**Uniaxial stress of Lu2Si2O7 (Fd-3m) as a function of strain along [110] under uniaxial stress**

At which strain along [110] under uniaxial stress does the uniaxial stress of Lu2Si2O7 (Fd-3m) reach -1.65 GPa, within 0.40 GPa? We answer this with PBEsol calculations in VASP. The calculations can be run at -1, -0.5, +0.5 and +1 % and at no other settings.

Starting at +0.5 %, the result is 1.81 GPa.

The current result is too high, and more stretching needs more tensile stress. The search therefore moves to -1 % and obtains -3.66 GPa.

From a linear estimate the target lies at about -0.45 %. Running at the nearest setting, -0.5 %, yields -1.81 GPa.

That is close enough to the target of -1.65 GPa, and no further runs are needed.